We want the biaxial strain in its plane at which BN (single layer) has a mean nearest-neighbour distance of 1.4608 Å, to within 0.0020 Å. The runs use PBE in CP2K. The available settings are 0, +0.75, +1.5 and +2.25 %. There are no runs at any other setting.

At +2.25 %, the result is 1.4833 Å. The value so far is too high. Since stretching a crystal usually moves its atoms apart, the next setting to try is +1.5 %, on the side that this points to. It gives 1.4724 Å.

Draw a straight line through the last two points: it hits the target near +0.70 %. We take +0.75 %, the closest setting, and get 1.4615 Å. So +0.75 % is the answer, with 1.4615 Å. We needed three runs.